Volume per atom of crystals of space group I-42m that contain oxygen: screening for a target value

A crystal with a volume per atom of 30.10 Å³ (tolerance 0.30 Å³) is sought among 9 crystals of space group I-42m that contain oxygen. Each candidate is calculated in turn, using PBE in VASP 6.6.1.

Already available for all candidates is the mean atomic mass:

```
candidate  mean atomic mass (u)
Sb2Te4O                  109.99
SiO2                      20.03
Be2SeO4                   23.00
HfSiO4                    45.10
PbO2                      79.73
Zn4S3O                    46.71
MgZn4O                    50.30
Ga2SnO4                   46.02
Zn4SeO3                   48.56
```

Previous results show that, for crystals of space group I-42m that contain oxygen, the mean atomic masses and volumes per atom mostly rise together: a higher mean atomic mass goes with a larger volume per atom. The choice was made accordingly.

MgZn4O is calculated first: 17.27 Å³. Below target, hence a candidate with a higher mean atomic mass: Sb2Te4O (mean atomic mass 109.99 u) gives 30.14 Å³. This crystal is the one sought, and the search ends here.